The task is to find, among 10 crystals of space group P6/mmm, a crystal with a volume per atom of 17.6 Å³, to within 0.4 Å³, calculating one candidate at a time with BLYP+D3(BJ) in VASP 6.6.1.

Each candidate's mean atomic mass is already available, as listed here:

```
candidate,mean atomic mass (u)
ZrB2,37.61
Ti,47.87
Cu2Te,84.90
HfB2,66.70
MgB2,15.31
C,12.01
TiB2,23.16
Mo,95.95
Ge,72.63
YbRu3B2,82.98
```

What guides the choice is a trend in earlier results for crystals of space group P6/mmm: where the mean atomic mass is higher, the volume per atom is mostly larger too.

Our first pick is Cu2Te. It comes out at 19.9 Å³. We're above the target, so we pick HfB2, whose mean atomic mass of 66.70 u is lower. That gives 9.7 Å³. Following a straight line through the last two results lands at a mean atomic mass near 80.80 u. YbRu3B2, at 82.98 u, is the nearest remaining match, and it gives 12.9 Å³. So here is where the search ends up. Going by the results so far and the rule we used to steer it, the crystal we want should have its mean atomic mass somewhere between 82.98 u and 84.90 u, but none of the untried candidates falls in that window. After three runs, the closest we got was the value of Cu2Te, at 19.9 Å³.